From a set of 13 crystals that contain silver, a crystal with an elastic constant C12 of 157.7 GPa is sought, with a tolerance of 3.0 GPa. The elastic constant C12 is computed for one candidate at a time using PBEsol in Quantum ESPRESSO.

Earlier calculations provide the formation energy for every candidate, as summarised in the following table.

```
candidate     structure  formation energy (eV/atom)
Li2Ag2BrCl3         R3m                     -1.1004
AlAgS2             P3m1                     -0.7365
AgI            wurtzite                     -0.3545
LaAl3Ag2         P6/mmm                     -0.4152
AgPtMo6            Pm-3                      0.1129
TlAgSe2           I-42d                     -0.1447
SrAg2S2           P-3m1                     -0.9229
ZnAg2SnS4         I-42m                     -0.3856
Ag3Sn        Cu3Au type                     -0.0301
CdAg          CsCl type                     -0.0779
TlAgGeF6          F-43m                     -2.0048
SrAg2Se2          P-3m1                     -0.8601
CdAg2Pb         Heusler                      0.0924
```

The selection of candidates is guided by earlier results for crystals that contain silver, in which a higher formation energy mostly goes with a higher elastic constant C12.

The first calculation is carried out for SrAg2Se2 and yields an elastic constant C12 of 43.0 GPa. The value lies below the target. The search therefore moves to AgPtMo6, whose formation energy of 0.1129 eV/atom is higher, and obtains 157.8 GPa. The calculation for AgPtMo6 yields 157.8 GPa, which is within the tolerance. This concludes the search after two runs.